Calculations (PBEsol+D3, GPAW 26.7.0) are used to find at which pressure the lattice parameter a of K2SrH2Br2 (P4/mmm) equals 4.409 Å, to within 0.020 Å. The available settings are limited to 0, 2, 4 and 8 GPa.

At 0 GPa, 4.661 Å is obtained. The value so far is too high. Since pressure usually shortens the lattice parameters, the next setting was taken on the side this indicates: 4 GPa, which gave 4.409 Å. The value is within the tolerance, and the search was stopped here, after two runs.